Question: which of 9 crystals that contain lead has a density of states near the Fermi level of 0.86 states/eV per atom, within 0.03 states/eV per atom? We calculate the density of states near the Fermi level with r2SCAN in the unnamed code, one candidate at a time. The table lists the mean nearest-neighbour distance of every candidate, taken from earlier calculations.

| candidate | mean nearest-neighbour distance (Å) |
|---|---|
| PbS (CsCl type) | 3.1494 |
| ThPb (I4_1/amd) | 3.3114 |
| SiGe2Pb3 (P3m1) | 2.7185 |
| ThPb (CsCl type) | 3.4058 |
| BaPbO3 (R3m) | 2.3234 |
| Ti4ZnPbN2 (P-6m2) | 2.2946 |
| BaPb5 (P6/mmm) | 3.3295 |
| BaPbNCl (Pmm2) | 2.6136 |
| ThPb (P4/mmm) | 3.4340 |

Earlier results for crystals that contain lead show that those with a larger mean nearest-neighbour distance mostly have a higher density of states near the Fermi level. That guides the choice here. We start with BaPbNCl, which gives 0.25 states/eV per atom. Since that is too low, we pick a crystal with a larger mean nearest-neighbour distance, namely PbS at 3.1494 Å. It gives 0.22 states/eV per atom. The rule of thumb fails for PbS: its result moves away from the target. The mean nearest-neighbour distance is not the whole story, and we keep going. Since that is too low, we pick a crystal with a larger mean nearest-neighbour distance, namely ThPb (CsCl type) at 3.4058 Å. It gives 1.67 states/eV per atom. A straight line through the last two results puts the target at a mean nearest-neighbour distance of about 3.2626 Å. Of the candidates left, ThPb (I4_1/amd) comes nearest, at 3.3114 Å, and gives 0.88 states/eV per atom. So this is the crystal we were looking for.